Selecting among crystals of three elements by maximum zone-centre phonon frequency without LO shift

The task is to find, among 11 crystals of three elements, a crystal whose maximum zone-centre phonon frequency without LO shift is 201 cm⁻¹ within 20 cm⁻¹. Each candidate is calculated in turn with PET-OMat-S+D3(BJ), using UPET.

Earlier calculations give the volume per atom of each candidate:

```
candidate  structure  volume per atom (Å³)
Sn3SeS5           Cm                 23.41
Hf2SN2         P-3m1                 14.00
Ga4TeSe3        P3m1                 25.79
Zn2SeS         P-4m2                 21.02
W4TeSe7           Cm                 20.62
TiSn2S6         C2/m                 21.29
AlB5P6          Amm2                 16.78
Cd2AsBr         P3m1                 31.06
ZnCdCl4         C2/m                 23.25
CaMg2As2       P-3m1                 22.63
Ga4Te3S         P3m1                 27.79
```

Among crystals of three elements, a larger volume per atom mostly goes with a lower maximum zone-centre phonon frequency without LO shift, as earlier results show. The search uses this to pick candidates. First comes Sn3SeS5, whose maximum zone-centre phonon frequency without LO shift is 327 cm⁻¹. The result is too high. With a larger volume per atom of 25.79 Å³, Ga4TeSe3 is next and gives 292 cm⁻¹. The value exceeds the target. A crystal with a larger volume per atom is next, Ga4Te3S with 27.79 Å³, and it gives 288 cm⁻¹. Above the target: the next choice is Cd2AsBr, with a larger volume per atom of 31.06 Å³, giving 212 cm⁻¹. Its value matches the target of 201 cm⁻¹ within the tolerance, so this is the crystal we were looking for.